Which thickness of a film with (110) faces gives SiS2 (I-42d) an electron affinity of 3.978 eV, within 0.008 eV? We find out by calculation with PBEsol in GPAW 26.7.0. The geometries come from an earlier relaxation with LDA. Runs are available only at 5.7, 9.5, 13.3 and 17.1 Å.

The starting point is 9.5 Å. There the value is 4.008 eV. Too high so far. We cannot yet tell which way to move. The second run, at 17.1 Å, yields 3.975 eV. The result is close enough to 3.978 eV. The search is complete after two runs.